Candidates from crystals that contain scandium with a target volume per atom

Candidates: 11 crystals that contain scandium. Target: a volume per atom of 17.93 Å³, within 0.40 Å³. Method PET-OMAD-S, code UPET 0.3.1, one candidate per run.

The following table gives the known mean atomic mass of every candidate.

```
candidate    structure  mean atomic mass (u)
YSc2In2N5         I4mm                 47.85
Sc4AlInSb6          Cm                 87.68
ScGaN2           P-4m2                 35.67
YSc2In2N5         Amm2                 47.85
Sc3CuAu2Si3       Amm2                 75.18
Sc2CS             P3m1                 33.50
YScSi2O7            C2                 27.46
YSc2AlN4          Pmmm                 32.73
LaScGaN3          I4mm                 49.27
LuScS3            Pnma                 63.22
ScGaInN3        P2_1/m                 45.25
```

In earlier results for crystals that contain scandium, the volume per atom is mostly larger when the mean atomic mass is higher. This is used to choose the next candidate.

First calculated: YSc2In2N5 (I4mm), at 12.42 Å³. The value is below the target, so LuScS3 comes next. Its mean atomic mass, 63.22 u, is higher, and its result is 20.57 Å³. Since the value is above the target, a candidate with a lower mean atomic mass follows: LaScGaN3, at 49.27 u. Result: 13.30 Å³. Outcome: none. Interval for the mean atomic mass, from the results and the search rule: 49.27 u to 63.22 u. Untried candidates in that interval: none. Closest result: LuScS3, 20.57 Å³.